Which of 10 crystals that contain nitrogen has a band gap of 0.9 eV, within 0.1 eV? The band gap is calculated for one candidate at a time, with PBE+SOC in GPAW 26.7.0. Prior to these calculations, all structures were relaxed with PBE.

For all candidates, the mean atomic mass is known beforehand. The values are listed below.

| candidate | structure | mean atomic mass (u) |
|---|---|---|
| AlGaBN3 | P3m1 | 24.9 |
| Ga3AlN4 | P-43m | 36.5 |
| Ga2AsN | R3m | 57.1 |
| HfTiNbN3 | P3m1 | 60.2 |
| AlGaPN | Pm | 35.4 |
| Ga2PN | P3m1 | 46.1 |
| HfTiWN3 | P3m1 | 75.4 |
| YSc2AlN4 | C2/m | 32.7 |
| Sc2AlInN4 | C2/m | 36.0 |
| InAlN2 | P3m1 | 42.5 |

A trend known from earlier results for crystals that contain nitrogen was used: a higher mean atomic mass mostly goes with a smaller band gap. The calculation for the first candidate, Ga3AlN4, yields 2.2 eV. A crystal with a higher mean atomic mass is required, as the last value is too high. HfTiNbN3, whose mean atomic mass is 60.2 u, yields 0.0 eV. The straight line through the two latest results indicates a mean atomic mass of about 50.5 u. Among those left, Ga2PN, at 46.1 u, is nearest. It yields 0.0 eV. Since the value is too low, a candidate with a lower mean atomic mass is chosen. InAlN2 (42.5 u) gives 0.9 eV. The target 0.9 eV is thereby met, so this crystal was taken as the one looked for.